**Finding the strain along [100] under uniaxial stress that gives SiPb2 (Imm2) a target transverse strain**

This workflow looks for the strain along [100] under uniaxial stress that brings the transverse strain of SiPb2 (Imm2) to −0.46 %, with a tolerance of 0.05 %. The calculations use r2SCAN in VASP 6.6.1. No run can be made at settings other than -1.5, -0.75, +0.75 and +1.5 %.

At −0.75 %, the first calculation gives 0.27 %. So far the value is too high. It is known that a crystal that is stretched in one direction usually shrinks across it, and this points to +1.5 % as the next setting. The run there returns −0.44 %. That is close enough to the target of −0.46 %, and the search stops after two runs.